The aim is to identify, among 9 crystals of space group Pmmm, one whose net spin moment per atom equals 0.953 μB within 0.020 μB. Each candidate is calculated separately in Quantum ESPRESSO using LDA. All structures used here were previously relaxed with PBEsol. Earlier calculations provide the density of states near the Fermi level for every candidate, as given in the following table.

```
candidate	DOS within 0.2 eV of the Fermi level (states/eV per atom)
FeCoNiPt	0.80
Mn2Ni4PdPt	1.11
AlFePtRh	0.98
Mn2Ni4AuPd	0.94
FeNiPdPt	0.93
FeCoPdPt	0.82
AlFePdRh	0.97
MnFeCoNi	1.52
MnFeNi2	1.35
```

Earlier results for crystals of space group Pmmm show that those with a higher density of states near the Fermi level mostly have a smaller net spin moment per atom. This trend guides the choice of the next candidate.

Mn2Ni4PdPt is taken as the starting candidate, and its net spin moment per atom is found to be 1.100 μB.

With the value too high, MnFeNi2 is chosen next for its higher density of states near the Fermi level of 1.35 states/eV per atom. The calculation returns 1.159 μB.

The result for MnFeNi2 moved away from the target, contrary to the rule of thumb, which shows that the density of states near the Fermi level alone does not decide the outcome. The search continues. With the value too high, MnFeCoNi is chosen next for its higher density of states near the Fermi level of 1.52 states/eV per atom. The calculation returns 0.965 μB.

This is close enough to the target of 0.953 μB, and the search concludes with this crystal after three runs.